# Which of the crystals of space group P4/mmm has the wanted density

The task: among 9 crystals of space group P4/mmm, find one with a density of 8.78 g/cm³, within 0.40 g/cm³. Each candidate is calculated in turn with SevenNet-0 in SevenNet 0.13.0. For every candidate, the mean atomic mass is known in advance:

| candidate | mean atomic mass (u) |
|---|---|
| CrMoO6 | 30.49 |
| Ga2Pt8Te | 166.15 |
| VPb2BiO6 | 77.03 |
| TaMo7 | 106.57 |
| SrFeNO2 | 37.89 |
| CaLiO2 | 19.75 |
| MnFe3Ni12 | 57.92 |
| Ca2InAgO4 | 45.86 |
| Al2PtIr | 110.32 |

Earlier results for crystals of space group P4/mmm show a trend. Those with a higher mean atomic mass mostly have a higher density. This guides the choice. For CrMoO6, the first candidate, the calculation gives 3.77 g/cm³. The value is below the target. Next is VPb2BiO6, with a higher mean atomic mass of 77.03 u. It gives 8.77 g/cm³. Close enough. This is the crystal with a result near 8.78 g/cm³, and no more candidates are needed.